Tuning the mean nearest-neighbour distance of In4AsN3 (Amm2) through the biaxial strain in the (010) plane

To find the biaxial strain in the (010) plane at which In4AsN3 (Amm2) attains a mean nearest-neighbour distance of 2.2515 Å, within 0.0010 Å, we performed a series of PBE calculations with VASP. Since runs are possible only at -2, -1, 0, +1 and +2 %, the answer is restricted to these values.

At 0 %, the initial run gives 2.2593 Å. It is known that stretching a crystal usually moves its atoms apart. As the current result was too high, this pointed to −2 % as the next setting, and the run there gave 2.2457 Å.

From a linear estimate through the previous two runs, the target should lie at about −1.1 %. The closest setting that can be used is −1 %, and it gives 2.2521 Å. This value lies within the tolerance, so the search was complete after three runs.